Calculations with HSE06 in VASP are made for one candidate at a time to find which of 10 crystals that contain potassium has a band gap of 2.9 eV to within 0.1 eV. The geometries were taken from a previous relaxation with PBEsol. The mean atomic mass is already known for all candidates and is listed as follows.

| candidate | structure | mean atomic mass (u) |
|---|---|---|
| K2NiO2 | I4/mmm | 33.78 |
| KSbO2 | C2/c | 48.21 |
| KNaTaNbO6 | Pmmm | 43.19 |
| KIn3P2Te2 | P-4m2 | 87.59 |
| K2TaAsO6 | Fm-3m | 43.01 |
| KLiS2 | P6_3/mmc | 27.54 |
| K5LiSe3 | P-62m | 48.82 |
| K5AgTe3 | P-62m | 76.24 |
| KCuTe | P4/nmm | 76.75 |
| KLi4NbO5 | P-1 | 21.80 |

Guiding rule, from earlier results for crystals that contain potassium: the mean atomic mass and the band gap mostly move in opposite directions, so a higher mean atomic mass points to a smaller band gap.

First candidate: KNaTaNbO6. Calculated band gap: 3.2 eV.

Above target. The next candidate, KSbO2, has a higher mean atomic mass of 48.21 u and returns 2.9 eV.

The search ends here with this crystal. Total: two runs.